Which of 14 crystals that contain germanium has a minimum direct gap of 4.33 eV, within 0.09 eV? We calculated the minimum direct gap one candidate at a time with LDA in FLEUR. All structures were relaxed with rev-vdW-DF2 before these calculations.

The table gives the known mean atomic mass of every candidate.

```
candidate   structure  mean atomic mass (u)
GeBi3SbSe7       P3m1                 114.5
GeSnBi2Te5        R3m                 138.6
GeF2             Pnma                  36.9
MgGe2SnO4        I4mm                  44.0
Sc2Ge2Se5       P-3m1                  70.0
Ge3TeSeS         P3m1                  76.1
GeSnSe2        Cmc2_1                  87.3
ScGe2SbSe5       P3m1                  78.5
In2Ge2O5        P-3m1                  50.5
ZnGeO2           P4mm                  42.5
GeBiSb3S7        P3m1                  72.6
CdGe2Cl6        P-3m1                  52.3
GeSnSeS        Pmc2_1                  75.6
GeC          P6_3/mmc                  42.3
```

In earlier results for crystals that contain germanium, the minimum direct gap was mostly smaller where the mean atomic mass was higher. The search uses this as a guide. We started with ScGe2SbSe5, which gives 0.62 eV. As this falls short of the target, we moved to GeC, a crystal with a lower mean atomic mass (42.3 u), which gives 0.51 eV. The result for GeC moved away from the target, against the rule of thumb, so the mean atomic mass is clearly not all that counts. We continued the search nonetheless. Since the result is too low, we chose GeF2, whose mean atomic mass is lower at 36.9 u, and obtained 4.29 eV. With this the target of 4.33 eV is met within the tolerance, and this crystal is the answer.